Data on crystals of three elements: selection by minimum direct gap

Which of 11 crystals of three elements has a minimum direct gap of 1.997 eV, within 0.100 eV? The minimum direct gap is calculated for one candidate at a time, with r2SCAN in the unnamed plane-wave code. The volume per atom of each candidate, known from earlier calculations, is listed in the following table.

```
candidate,structure,volume per atom (Å³)
LaYO3,P3m1,15.0
TaAlO4,Pnc2,10.1
LuScO3,I4/mcm,12.1
MgZn2O3,Imm2,11.8
SiGeSn,C2/m,25.5
MgSiP2,I-42d,20.9
InAgS2,Pna2_1,24.7
Sc3InN4,C2/m,11.7
GaAlP2,P-4m2,20.4
SrZrO3,Imma,13.9
Ga2CdO4,I-4,14.3
```

The choice was guided by earlier results for crystals of three elements, in which the minimum direct gap is mostly smaller where the volume per atom is larger.

1. For the first candidate, LaYO3, a value of 4.877 eV is found.
2. With the result too high, SiGeSn is taken next, as its volume per atom of 25.5 Å³ is larger. It gives 0.536 eV.
3. The straight line through the two latest results indicates a volume per atom of about 22.0 Å³. Among those left, MgSiP2, at 20.9 Å³, is nearest. It yields 1.617 eV.
4. A straight line through the last two results puts the target at a volume per atom of about 19.3 Å³. Of the remaining candidates, GaAlP2 comes closest (20.4 Å³), and it gives 1.981 eV.

The target 1.997 eV is thereby met, so this crystal was taken as the one looked for.